## A worked search: minimum direct gap across crystals of space group Cm

Among 14 crystals of space group Cm, we look for a minimum direct gap of 0.37 eV. Anything within 0.09 eV will do. The minimum direct gap comes from GFN1-xTB calculations in tblite, done for one candidate after another.

From earlier calculations, we have the following values of volume per atom.

| candidate | volume per atom (Å³) |
|---|---|
| W2MoS6 | 17.1 |
| W2Mo2Se7S | 19.1 |
| GaB4P5 | 13.8 |
| Si7SnC8 | 11.5 |
| Si4GeC5 | 11.5 |
| AlB3P2N2 | 10.5 |
| HfTi3Se8 | 23.3 |
| AlB4P5 | 13.7 |
| Si4PbC5 | 12.2 |
| Si2GeC5 | 9.9 |
| AlB5PN5 | 12.3 |
| Si9Ge5 | 22.8 |
| B6AsP5 | 12.1 |
| W2Se3S | 18.2 |

Among crystals of space group Cm, a larger volume per atom mostly goes with a smaller minimum direct gap. This guides our choice.

The first candidate is W2Mo2Se7S. Its minimum direct gap comes out at 1.42 eV. Too high, so the next pick has a larger volume per atom. That is HfTi3Se8, at 23.3 Å³, and it comes out at 0.22 eV. A linear estimate from the last two results points to a volume per atom near 22.8 Å³. The closest remaining candidate is Si9Ge5, with 22.8 Å³. Its result is 0.66 eV. The search is over, and it found no match. Keep in mind what the rule told us. The wanted volume per atom lies between 22.8 Å³ and 23.3 Å³. Every untried candidate falls outside this range. For reference, HfTi3Se8 gave the closest result, 0.22 eV.